We search 13 crystals of space group P3m1 for a density of states near the Fermi level of 0.51 states/eV per atom, allowing a tolerance of 0.03 states/eV per atom. Each candidate is treated individually with VASP at the PBEsol level.

Previously calculated values of the volume per atom are available for all candidates and are reported in the table that follows.

```
candidate    volume per atom (Å³)
PdPtPbSb                     21.0
Ge5Sn2Pb                     27.6
SiSn3C2                      18.3
VMnPbAs                      16.9
NaGaSO                       16.9
Co2NiSiGe                    12.0
Al4Ni3Cu2Pt                  13.6
TiVC                         11.6
NbSi3Ge2C2                   14.1
Zr2MoCN2                     11.3
Al3SbN2                      14.8
AlCuIr2                      13.5
Ga2InSb2P                    27.5
```

Within crystals of space group P3m1, a larger volume per atom has mostly been found together with a lower density of states near the Fermi level in previous results, and this observation informs which candidate is examined next.

Calculation of the density of states near the Fermi level of Ge5Sn2Pb, the first candidate, gives 0.26 states/eV per atom.

The value lies below the target. The next candidate, PdPtPbSb, has a smaller volume per atom of 21.0 Å³ and gives 0.45 states/eV per atom.

A linear estimate from the two most recent results suggests a volume per atom of approximately 18.9 Å³. The nearest remaining candidate is SiSn3C2, with 18.3 Å³, which yields 0.30 states/eV per atom.

Contrary to the rule of thumb, SiSn3C2 moved the result away from the target. Evidently the volume per atom does not account for everything, and the search goes on. With the result too low, Al3SbN2 is selected for its smaller volume per atom (14.8 Å³). Its calculated value is 0.17 states/eV per atom.

The result for Al3SbN2 moved away from the target, contrary to the rule of thumb, indicating that the volume per atom is not the only factor. The search continues. With the result too low, TiVC is selected for its smaller volume per atom (11.6 Å³). Its calculated value is 1.10 states/eV per atom.

From a straight line through the last two results, a volume per atom of about 13.6 Å³ is expected to meet the target. The remaining candidate nearest to this is Al4Ni3Cu2Pt, at 13.6 Å³, giving 0.51 states/eV per atom.

The calculated value for Al4Ni3Cu2Pt, 0.51 states/eV per atom, fulfils the target of 0.51 states/eV per atom, ending the search after six runs.